**Identifying a crystal with a required minimum direct gap among crystals of two elements**

We sought, among 13 crystals of two elements, a crystal with a minimum direct gap of 3.80 eV, within 0.20 eV. The minimum direct gap was calculated for one candidate at a time with AM05 in SIESTA. All calculations used structures that had been relaxed beforehand with PBE.

The mean atomic mass of each candidate is already known and is listed below.

| candidate | structure | mean atomic mass (u) |
|---|---|---|
| Si13Ge3 | Cm | 36.4 |
| TiO2 | I4_1/amd | 26.6 |
| SiGe | Pnma | 50.4 |
| Ga2S3 | Cc | 47.1 |
| Ga3Fe | P4_2/mnm | 66.3 |
| CdTe | wurtzite | 120.0 |
| ZrO2 | Pca2_1 | 41.1 |
| AlH3 | R-3c | 7.5 |
| WO3 | P-42_1m | 58.0 |
| Si9Ge | R3m | 32.5 |
| SiO2 | I-4 | 20.0 |
| Si2Ge | Cm | 42.9 |
| Al2O3 | Ia-3 | 20.4 |

Among crystals of two elements, a higher mean atomic mass has in earlier results mostly gone with a smaller minimum direct gap. The selection of candidates was guided accordingly.

We began with Ga3Fe, obtaining a minimum direct gap of 0.64 eV. As the result falls short of the target, we turned to SiO2, whose mean atomic mass is lower (20.0 u). The calculated value is 6.11 eV. The last two results, connected by a straight line, point to a mean atomic mass of around 39.6 u. Of those remaining, ZrO2 lies nearest at 41.1 u and yields 3.83 eV. This is the crystal sought, identified after three runs.